## Screening sheets that contain bismuth by in-plane Young's modulus

Target: an in-plane Young's modulus of 31.51 N/m, within 2.00 N/m. Candidates: 13 sheets that contain bismuth. Each is calculated in turn with SevenNet-0 in SevenNet. Each candidate's mean nearest-neighbour distance is already known from earlier calculations, as listed below.

| candidate | mean nearest-neighbour distance (Å) |
|---|---|
| InBiTe3 | 3.0231 |
| Bi2S3 | 2.7997 |
| BiSbTe2S | 2.9487 |
| InBiS3 | 2.6688 |
| BiCl3 | 2.7525 |
| BiClO | 2.5905 |
| ScBiTe2S | 2.8560 |
| BiIO | 2.7180 |
| InBiSe3 | 2.7901 |
| BiSbTe2Se | 2.9805 |
| BiOF | 2.4422 |
| BiBrO | 2.6413 |
| SnBi2Te4 | 3.1197 |

The choice is guided by earlier results for sheets that contain bismuth: where the mean nearest-neighbour distance is larger, the in-plane Young's modulus is mostly lower.

The search starts with InBiSe3, which gives 40.48 N/m. That is too high, so the next candidate has a larger mean nearest-neighbour distance: ScBiTe2S, at 2.8560 Å. It gives 45.20 N/m. ScBiTe2S goes against the rule of thumb: its result lies further from the target. The mean nearest-neighbour distance alone does not decide. The search goes on. Since the value is too high, BiSbTe2Se is tried next for its larger mean nearest-neighbour distance of 2.9805 Å. It gives 30.55 N/m. This is the crystal that was looked for, so the search ends.